This section determines the strain along [100] under uniaxial stress at which the volume per atom of Rb3TaO8 (I-42m) reaches 15.44 Å³, within 0.01 Å³, using LDA calculations in Quantum ESPRESSO 7.5. Calculations are available only at the settings -1.2, 0, +1.2 and +2.4 %.

Starting at 0 %, the calculation returns 15.26 Å³. The value obtained so far is too low. Since stretching a crystal usually gives it more volume, the next run uses +2.4 %, which gives 15.44 Å³. This value lies within the tolerance of the target, so the search stops here.